The task: find among 10 crystals that contain cadmium one whose mean nearest-neighbour distance is 2.544 Å, within 0.010 Å. I worked through the candidates one at a time with PBE in the unnamed plane-wave code. I started from the known mean atomic mass of each candidate:

| candidate | structure | mean atomic mass (u) |
|---|---|---|
| Ti2CdGeO6 | R3 | 37.68 |
| Cd4TeSe2S | Pm | 95.91 |
| Cd8TeSe4S3 | R3m | 89.93 |
| Cd2Sn2AsP3 | Pc | 78.76 |
| GaCd3C | Pm-3m | 83.79 |
| SrCd3O4 | Pm-3m | 61.11 |
| MnCrCd2Pt2 | Cm | 120.32 |
| Cd4Ni3 | C2/m | 89.39 |
| Eu3CdO4 | Pm-3m | 79.04 |
| CdSb | Pbca | 117.09 |

Among crystals that contain cadmium, earlier results suggest that a higher mean atomic mass mostly goes with a larger mean nearest-neighbour distance. That gave me a way to choose.

I started with Cd4TeSe2S, which gives 2.653 Å. That is too high, so next comes a crystal with a lower mean atomic mass: GaCd3C, with 83.79 u. It gives 2.524 Å. By a straight line through the last two points, the target should lie at a mean atomic mass near 85.67 u. I chose Cd4Ni3 (89.39 u) and got 2.547 Å. So this is the crystal the search was meant to find.